## Screening films that contain indium by electron affinity

The target is an electron affinity of 4.349 eV, with a tolerance of 0.090 eV, among 10 films that contain indium. Each candidate is calculated separately with PBE in SIESTA. The table lists the band gap for each candidate, as obtained in earlier calculations.

| candidate | crystal structure | film | band gap (eV) |
|---|---|---|---|
| LaInO3(001) | Pnma | 5.8 Å | 2.439 |
| AlGaIn3Sb3N2(010) | Cm | 4.0 Å | 1.512 |
| GaIn3As4(11-20) | R3m | 6.5 Å | 0.557 |
| GaInAs2(11-20) | R3m | 6.3 Å | 0.492 |
| Al2InN3(11-20) | P3m1 | 9.8 Å | 1.191 |
| Ga3InO6(0001) | – | 9 Å, In at the surface | 1.774 |
| Al2Ga2InAs5(11-20) | R3m | 8.2 Å | 1.195 |
| Cs2ScInF6(110) | Fm-3m | 13.4 Å | 3.967 |
| LaYSc2In2N6(110) | – | 10 Å, La at the surface | 0.498 |
| InTe(100) | I4/mcm | 4.3 Å | 0.694 |

For films that contain indium, earlier results link a larger band gap to a smaller electron affinity in most cases. This is used to pick the next candidate.

1. The search begins with Al2InN3(11-20), which gives 3.921 eV.
2. That is too low, so the next pick has a smaller band gap: InTe(100), with 0.694 eV. It gives 4.184 eV.
3. Since the value falls short, a candidate with a smaller band gap comes next. That is LaYSc2In2N6(110) (0.498 eV), which gives 2.164 eV.
4. Against the rule of thumb, LaYSc2In2N6(110) took the value further from the target. Clearly the band gap does not decide everything, and the search continues. To bring the value up, the next candidate has a smaller band gap: GaInAs2(11-20) (0.492 eV). The result is 4.395 eV.

With this result inside the tolerance, the search is complete after four runs.